# Exercise: tuning the lattice parameter a of Cd2TeSe (R3m) through the share of Te replaced by S

The task is to find the share of Te replaced by S that brings the lattice parameter a of Cd2TeSe (R3m) to 7.668 Å, within 0.020 Å. Each run is a calculation with Stillinger-Weber in LAMMPS. The allowed settings are 0, 33.3, 66.7 and 100 %, and no others.

We begin at 33.3 %. The result is 7.535 Å. The value falls short of the target. We do not yet know the direction of change, so a second run is made at 66.7 %. The result is 7.408 Å. That step was in the wrong direction. We turn around and run at 0 %. It yields 7.661 Å. The value matches the target within the tolerance. The search is complete after three runs.